**Screening crystals that contain magnesium by band gap**

Among 10 crystals that contain magnesium, we look for one with a band gap of 1.315 eV, within 0.100 eV. The band gap is calculated for one candidate at a time with revPBE+D3(BJ) in CP2K.

Each candidate comes with a known mean atomic mass, as listed here.

| candidate | structure | mean atomic mass (u) |
|---|---|---|
| Mg3ZnO4 | Pm-3m | 25.3 |
| Mg2As2O7 | C2/m | 28.2 |
| Mg5Cd2O7 | I4/mmm | 32.7 |
| MgS2 | R-3m | 29.5 |
| MgZn4O5 | R3m | 36.6 |
| Mg3ZnO4 | P4/mmm | 25.3 |
| MgPbS2 | P4/mmm | 73.9 |
| MgGeP2 | I-42d | 39.7 |
| MgHgS2 | P4/mmm | 72.3 |
| MgF2 | Pa-3 | 20.8 |

For crystals that contain magnesium, earlier results suggest a useful rule: where the mean atomic mass is higher, the band gap is mostly smaller. This helps decide which candidate to try. The first candidate is Mg3ZnO4 (P4/mmm), whose band gap comes out at 2.526 eV. Too high, so we move to a higher mean atomic mass. The choice is MgZn4O5, whose mean atomic mass is 36.6 u, and its result is 1.034 eV. Following a straight line through the latest pair of results gives a mean atomic mass of about 34.5 u. At 32.7 u, Mg5Cd2O7 is the closest candidate left, and it gives 1.300 eV. The value now falls within the accepted range around the target, so this is the crystal the search was after.